We search 12 crystals that contain oxygen for a minimum direct gap of 1.944 eV within 0.200 eV. The minimum direct gap of each candidate is calculated separately with MVS in VASP. Structure relaxation had been done separately with r2SCAN.

The mean atomic mass of each candidate is already known and is listed below.

| candidate | structure | mean atomic mass (u) |
|---|---|---|
| Ag3AsO4 | R3c | 57.82 |
| AlGaO3 | R3c | 28.94 |
| MgCdO2 | I-42d | 42.18 |
| GaCuO2 | R-3m | 41.32 |
| ZnAlNO | Pmc2_1 | 30.59 |
| SrBi2O6 | P-31m | 66.84 |
| CaAlNO | Pmc2_1 | 24.27 |
| HfSn3O8 | C2/m | 55.22 |
| Al2O3 | R-3c | 20.39 |
| Al2O3 | Cmcm | 20.39 |
| Ca4Bi2O | I4/mmm | 84.90 |
| La4TeSO4 | Cmmm | 77.93 |

Earlier results for crystals that contain oxygen show that those with a higher mean atomic mass mostly have a smaller minimum direct gap. This guides the choice among the candidates.

For Al2O3 (Cmcm), the first candidate, the minimum direct gap is 5.886 eV. The value lies above the target. The next choice is SrBi2O6, with a higher mean atomic mass of 66.84 u. It gives 2.610 eV. A linear estimate from the last two results places the target near a mean atomic mass of 76.28 u. The closest remaining candidate is La4TeSO4, at 77.93 u, which gives 3.114 eV. Contrary to the expected trend, La4TeSO4 lies further from the target. The mean atomic mass alone does not decide the outcome. Since the value is too high, Ca4Bi2O is taken next for its higher mean atomic mass of 84.90 u. The result is 1.893 eV. This crystal is the one that was sought. Its value matches the target of 1.944 eV within the tolerance.